The question was at which biaxial strain in the (0001) plane the effective hole mass of WSe2 (P6_3/mmc) reached 0.946 mₑ, within 0.006 mₑ. We answered it with PBE calculations in FLEUR MaX-R8.1. A prior relaxation with rev-vdW-DF2 supplied the crystal structures. The available settings were -0.75, 0, +0.75 and +1.5 %. No others could be used.

First we tried +1.5 %. That gave 0.820 mₑ. The first run sat at the edge of the available settings, and its value came out too low. That left one side to search. 0 % came next and gave 0.896 mₑ.

We drew a straight line through the last two results. It hit the target near −0.99 %. We ran the closest setting, −0.75 %, and got 0.942 mₑ. That met the tolerance. The search was over after three runs.